Which of 12 crystals of space group P4/mmm that contain iodine has a volume per atom of 40.584 Å³, to within 0.800 Å³? We calculate the volume per atom with PET-MAD-S 1.6 in UPET 0.3.1, one candidate at a time.

Each candidate's mean atomic mass is already available. The table below collects these values.

```
candidate,mean atomic mass (u)
SrLi4Se2I2,58.6
NaLiICl,48.1
Rb5ICl4,69.6
Ba2SbI,130.8
ScSb2S4I,68.0
Tl2IBr,153.9
Cs2CuBiI6,130.0
Na2SnPbI6,113.3
Cs2LiAsI6,110.9
Cs2LiInI6,114.9
CsTlIBr,136.0
Tl2SnPbI6,149.6
```

We let earlier results for crystals of space group P4/mmm that contain iodine guide the choice. In those, a higher mean atomic mass mostly came with a larger volume per atom.

1. Our first candidate, ScSb2S4I, has a volume per atom of 31.474 Å³.
2. The result is below the target. We therefore try Cs2LiAsI6, with a higher mean atomic mass of 110.9 u, and obtain 40.389 Å³.

This value is within the tolerance, so this crystal is the one we wanted.